**Finding the biaxial strain in the (001) plane at which Na6AsPSe4S4 (P1) reaches a target in-plane stress**

We want an in-plane stress of -0.3 GPa for Na6AsPSe4S4 (P1), within 0.1 GPa. The setting to change is the biaxial strain in the (001) plane. All runs are PBEsol calculations in VASP. We can only run the calculation at -1, -0.5, +0.5 and +1 %. No other settings are available.

We begin with +0.5 % and obtain 0.2 GPa.

With the value too high, and knowing that more stretching needs more tensile stress, we choose -0.5 %. This run gives -0.2 GPa.

This meets the target. The search is over after two runs.